The pressure at which the band gap of TiSi2GeO8 (P-1) equals 4.01 eV within 0.01 eV is sought. Calculations are carried out with G0W0@PBEsol in VASP 6.6.1. The geometries are those obtained from an earlier relaxation with r2SCAN. The available settings are limited to 0, 4, 8, 12 and 16 GPa, and no runs are possible at other values.

The search is started at 0 GPa, where 3.94 eV is found. Because the first run was placed at the end of the available range and its value was too low, the search is restricted to the settings on one side. The next run uses 8 GPa, and 4.01 eV is obtained. This is within the tolerance around the target of 4.01 eV, and the search is ended after two runs.